Which of these 15 crystals of space group P3m1 has an effective hole mass of 0.39 mₑ, within 0.05 mₑ? We calculate the effective hole mass one candidate at a time with GLLB-SC in GPAW. The crystal structures were relaxed beforehand with PBEsol.

We already have the band gap for all candidates from earlier work, as follows.

```
candidate   band gap (eV)
Mg3CdSeS3           3.992
Zn6SeS5             2.917
B3SbAsP             0.790
ZnHgSeS             1.017
Zn5PbTe5Se          0.764
MgCdTe2             2.409
Zn2HgS3             1.731
Be5CdSe6            2.612
B3BiSbAs            0.620
Al4GaInSb6          0.669
Cd4Pb2SeS5          2.120
CsRbSnF6            9.511
MgCd2S3             3.111
Zn6CdHgS8           1.938
Mg3Te2S             3.646
```

Earlier results for crystals of space group P3m1 show that those with a larger band gap mostly have a larger effective hole mass. We use this to guide the choice.

First up is Zn5PbTe5Se, with an effective hole mass of 0.32 mₑ. That is too low, so we moved to a crystal with a larger band gap: ZnHgSeS, at 1.017 eV. It gives 0.22 mₑ. Contrary to the rule of thumb, ZnHgSeS took us further from the target. Clearly the band gap doesn't decide everything, and the search goes on. Since we fell short, the next candidate is Cd4Pb2SeS5, whose band gap is larger at 2.120 eV. It comes out at 1.34 mₑ. Too high. Going to a smaller band gap, we tried Zn2HgS3 (1.731 eV) and got 0.42 mₑ. This is the one we were looking for, found after four runs.